# Adjustment of the minimum direct gap of GaAlN2 (P3m1) by variation of the strain along [0001] under uniaxial stress

Sought is the strain along [0001] under uniaxial stress at which GaAlN2 (P3m1) has a minimum direct gap of 2.50 eV (within 0.01 eV). Calculations with TPSS in VASP 6.6.1 are used for this. All structures had been relaxed beforehand, with PBEsol. Runs may be carried out at -1, 0, +1 and +2 %, and at no other settings.

A first run at −1 % gives 2.77 eV.

Too high a value was returned by the first run, made at an extreme setting. This left settings on a single side, of which 0 % was taken next. It gave 2.69 eV.

The last two runs are joined by a straight line, which meets the target at about +2.4 %. The nearest setting, +2 %, gives 2.51 eV.

The target of 2.50 eV is reached within the tolerance. No further settings were tried.